Using PBEsol in VASP, I searched for the pressure at which the calculated median optical transition energy of Ti3Bi4O12 (I4/mmm) equals 5.57 eV to within 0.01 eV. Calculations can be carried out only at the following settings: 0, 2.5, 5 and 7.5 GPa.

I began at 0 GPa and obtained 5.35 eV. My first run, at an end of the range of settings, fell short of the target. With every remaining setting on one side of it, I continued with 5 GPa and obtained 5.50 eV. A linear estimate from the last two runs places the target near 7.3 GPa. I therefore ran at 7.5 GPa, the closest setting available, and obtained 5.57 eV. This lies within the tolerance around the target of 5.57 eV, so I ended the search after three runs.